# Which of the films that contain mercury has the wanted band gap?

Which of 12 films that contain mercury has a band gap of 1.456 eV, within 0.060 eV? We calculate the band gap with r2SCAN in VASP 6.6.1, one candidate at a time. From earlier calculations, the candidates have the following values of mean nearest-neighbour distance.

```
candidate          crystal structure                    film  mean nearest-neighbour distance (Å)
Cd2HgTe2Se(11-20)               P3m1                   4.5 Å                                 2.68
ZnCdHgTe3(100)                  Imm2                   6.7 Å                                 2.71
HgTe(110)                          –  7 Å, Te at the surface                                 2.81
ZnHgTeS(11-20)                  P3m1                   8.6 Å                                 2.42
CdHgSeS(11-20)                   R3m                   4.2 Å                                 2.50
HgPt3(111)                Cu3Au type                  11.5 Å                                 2.81
MgBeHgS3(11-20)                 P3m1                   7.7 Å                                 2.24
ZnHg4Te5(11-20)                  R3m                   9.1 Å                                 2.73
HgS(110)                 zinc blende                  16.6 Å                                 2.50
GaHgSbTe(11-20)                  R3m                   8.9 Å                                 2.67
CdHgTeS(11-20)                   R3m                   6.7 Å                                 2.59
MgHg2Te3(100)                  I-4m2                   9.2 Å                                 2.77
```

In earlier results for films that contain mercury, the mean nearest-neighbour distance and the band gap mostly move in opposite directions, so a larger mean nearest-neighbour distance points to a smaller band gap. This guides the choice.

First, we calculate HgS(110). The result is 0.516 eV. The value lies below the target. We therefore choose a crystal with a smaller mean nearest-neighbour distance, namely MgBeHgS3(11-20) (2.24 Å), which gives 2.316 eV. From a linear estimate, a mean nearest-neighbour distance of about 2.36 Å should hit the target. Of the remaining crystals, ZnHgTeS(11-20) is closest at 2.42 Å, and its result is 1.508 eV. That is close enough to 1.456 eV, and the search among the crystals is complete.